# Tuning the band gap of SiGe (zinc blende) by strain along [110] under uniaxial stress

Goal: find the strain along [110] under uniaxial stress that brings the band gap of SiGe (zinc blende) to 1.14 eV, give or take 0.02 eV. Method: HLE17, code: VASP. Before these calculations, all structures had been relaxed with HSE06. Only 0, +0.75, +1.5 and +2.25 % are available as settings for a run.

We start at 0 % and get 1.29 eV. With the first run at an end of the range and its value too high, there is just one side left to search. Next in line is +1.5 %, giving 1.10 eV. The target lies between the results at 0 % and +1.5 %, so the next run is at +0.75 %, between the two. It gives 1.20 eV. We stop here with no setting that works. The results for +0.75 % and +1.5 % lie on either side of 1.14 eV, and these two settings are next to each other, so there is nothing in between to try. Neither is within the tolerance. The closest is +1.5 %, giving 1.10 eV, and a straight line between the two results crosses the target at about +1.20 %.